Among 11 crystals that contain gallium, which one has an effective electron mass of 0.433 mₑ (within 0.020 mₑ)? We compute candidates singly with SCAN in GPAW 26.7.0. All structures were relaxed with PBE before these calculations.

We start from the minimum direct gap of the candidates, which earlier calculations provide and the following table shows.

| candidate | structure | minimum direct gap (eV) |
|---|---|---|
| Ga8As7P | Cm | 0.6 |
| ScAl2GaO6 | R3 | 4.8 |
| GaIn3S6 | R3 | 0.8 |
| Ga3AlAs4 | Pm | 0.7 |
| AlGaIn2O6 | R3 | 2.6 |
| Cs2GaAgCl6 | P-3m1 | 2.7 |
| AlGaInN3 | Cm | 1.6 |
| AlGa2AsP2 | P3m1 | 1.5 |
| Sc2GaInO6 | R3 | 3.6 |
| AlGa2SbP2 | I-4m2 | 0.7 |
| Al5GaN6 | P31m | 4.2 |

Earlier results for crystals that contain gallium show that those with a larger minimum direct gap mostly have a larger effective electron mass. We use this to guide the choice.

The search begins with Al5GaN6 and obtains 0.293 mₑ. Too low, so we turn to a larger minimum direct gap and pick ScAl2GaO6 (4.8 eV). The result is 0.446 mₑ. With this the target 0.433 mₑ is reached, and this crystal is our answer. The search uses two runs.